You wanted to know what biaxial strain in the (11-20) plane brings the volume per atom of GdS (rock salt) to 20.21 Å³, give or take 0.08 Å³. I ran PBEsol calculations in VASP 6.6.1 to find out. The set-up only allows runs at -3, -1.5, 0, +1.5 and +3 %, so I can't check any intermediate values.

To begin with I did a run at 0 % and got 21.04 Å³. So far the value had come out too high. As stretching a crystal usually gives it more volume, the sensible next step was -3 %, and that run gave 20.26 Å³. That falls within the tolerance, so no further runs were needed.